### Screening crystals of three elements for a target shear modulus

Worked exercise: from a list of 11 crystals of three elements, identify one with a shear modulus of 88.3 GPa, give or take 4.0 GPa. The calculations use PET-MAD-S 1.6 in UPET 0.3.1 and are done one by one.

The following table lists the mean nearest-neighbour distance of the candidates, as found in earlier calculations.

```json
[
  {"candidate": "MgZnO2", "structure": "Pmm2", "mean nearest-neighbour distance (Å)": 1.969},
  {"candidate": "AgBO2", "structure": "I-42d", "mean nearest-neighbour distance (Å)": 1.725},
  {"candidate": "Hf3WSi2", "structure": "C2", "mean nearest-neighbour distance (Å)": 2.624},
  {"candidate": "V2Se8I", "structure": "I422", "mean nearest-neighbour distance (Å)": 2.473},
  {"candidate": "Cd7Se5S2", "structure": "Immm", "mean nearest-neighbour distance (Å)": 2.774},
  {"candidate": "Hf4WC5", "structure": "Immm", "mean nearest-neighbour distance (Å)": 2.262},
  {"candidate": "TiWGe2", "structure": "Pmm2", "mean nearest-neighbour distance (Å)": 2.657},
  {"candidate": "Cs4RbF5", "structure": "C2/m", "mean nearest-neighbour distance (Å)": 2.919},
  {"candidate": "ZrHf5N4", "structure": "Pm", "mean nearest-neighbour distance (Å)": 2.269},
  {"candidate": "In4Sb3P", "structure": "P-4m2", "mean nearest-neighbour distance (Å)": 2.741},
  {"candidate": "GaIn4P5", "structure": "R3m", "mean nearest-neighbour distance (Å)": 2.493}
]
```

Among crystals of three elements, a larger mean nearest-neighbour distance has mostly gone with a lower shear modulus in earlier results, and this guides which candidate to try.

1. The first candidate is MgZnO2, whose shear modulus comes out at 44.7 GPa.
2. Since the value is too low, we choose AgBO2, with a smaller mean nearest-neighbour distance of 1.725 Å, and obtain 85.7 GPa.

With this result we have found the crystal sought, and the search ends.